Using PBEsol+D3(BJ) in GPAW 26.7.0, we searched for the biaxial strain in the (100) plane at which the band gap of SiGeO4 (P-42_1m) came to 3.12 eV, within 0.03 eV. The atomic positions and cell shapes came from an earlier relaxation with PBEsol. For this question, the available settings were -1.6, -0.8, 0, +0.8 and +1.6 %, and each run used one of these values.

The first run, at 0 %, gave 2.96 eV. The value was below the target. Since one run could not show the direction, a second run was made at +1.6 %, which gave 2.68 eV.

From a straight line through the two most recent runs, the target lay at about -0.91 %. The next run was made at -0.8 %, the nearest available setting, and gave 3.11 eV. The result was within the tolerance, and the search ended here after three runs.

The table below gives every run that was made, in the order in which it was done.

```json
[
  {"strain (%)": 0, "band gap (eV)": 2.96},
  {"strain (%)": 1.6, "band gap (eV)": 2.68},
  {"strain (%)": -0.8, "band gap (eV)": 3.11}
]
```